Target: an elastic constant C33 of 231.99 GPa, within 9.00 GPa, among 12 crystals that contain calcium. Each candidate is calculated in turn using PBEsol in VASP 6.6.1. The table sets out the formation energy of every candidate, as known from earlier calculations.

| candidate | formation energy (eV/atom) |
|---|---|
| CaHf2PbO6 (P4/mmm) | −2.99 |
| CaPbO2 (P-6m2) | −1.92 |
| CaSnPbCl6 (P312) | −1.52 |
| CaAl2Se4 (I-4) | −1.14 |
| SrCa2Te3 (P-3m1) | −1.68 |
| CaNi2Ge2 (I4/mmm) | −0.59 |
| Ca2Bi (I4/mmm) | −0.80 |
| SrCa2S3 (P-3m1) | −2.19 |
| Ca3MgO4 (P4/mmm) | −2.93 |
| Ca2ScBiO6 (R-3) | −2.53 |
| Ca2AsCl (R-3m) | −1.68 |
| CaGaSiH (P3m1) | −0.43 |

The choice is guided by earlier results for crystals that contain calcium: where the formation energy is higher, the elastic constant C33 is mostly lower. The first candidate is SrCa2Te3, with an elastic constant C33 of 61.95 GPa. Below target. Next is CaHf2PbO6, whose formation energy is lower, at −2.99 eV/atom. It returns 371.32 GPa. The straight line through the two latest results meets the target at a formation energy near −2.40 eV/atom. The next candidate, Ca2ScBiO6 (−2.53 eV/atom), returns 144.98 GPa. Drawing a straight line through the last two points gives a formation energy of roughly −2.71 eV/atom. Nearest among the rest is Ca3MgO4 (−2.93 eV/atom), yielding 237.98 GPa. Target met: Ca3MgO4 gives 237.98 GPa, after four runs in all.